# Pressure required for a chosen mean nearest-neighbour distance in Si2N2O (Cmc2_1)

At what pressure does the mean nearest-neighbour distance of Si2N2O (Cmc2_1) reach 1.666 Å, within 0.001 Å? We answer this with PBE+D3 calculations in CP2K. Only 0, 5, 10 and 15 GPa can be used as settings for the runs.

We started at 0 GPa, which gives 1.674 Å.
Because pressure usually brings the atoms closer together, a result that is too high calls for a move towards 5 GPa. That run gives 1.667 Å.
This is close enough to 1.666 Å, and the search ends after two runs.